For Ga2TeSe (R3m), we search for the pressure at which the lattice parameter a equals 3.8513 Å within 0.0040 Å. All runs use MACE-MPA-0+D3(BJ) in MACE. Runs are possible at 0, 1, 2 and 3 GPa, and at no other setting.

We start at 0 GPa and obtain 3.9330 Å. We know that pressure usually shortens the lattice parameters. With the current value too high, this points to 1 GPa, which yields 3.9038 Å. A linear estimate puts the target at about 2.8 GPa. The closest available setting is 3 GPa, which yields 3.8502 Å. The result meets the target 3.8513 Å within the tolerance, and we stop here after three runs.